The biaxial strain in the (100) plane at which the band gap of CuBSe2 (I-42d) reaches 2.643 eV, within 0.008 eV, is sought by calculations with GLLB-SC in GPAW 26.7.0. The crystal structures had been relaxed beforehand with HSE06. No settings other than -0.5, 0, +0.5 and +1 % can be used for runs.

A first run is made at 0 % and gives 2.693 eV. This is too high, and one run does not show which way to go, so a second run is made at +0.5 %. It gives 2.744 eV.

The last two runs, joined by a straight line, point to about -0.49 %. The nearest setting that can be used is -0.5 %, where 2.639 eV is found. This is within the tolerance, and the search ends after three runs.

The runs are summarized in the following table in order of execution.

```
strain (%)  band gap (eV)
0                   2.693
0.5                 2.744
-0.5                2.639
```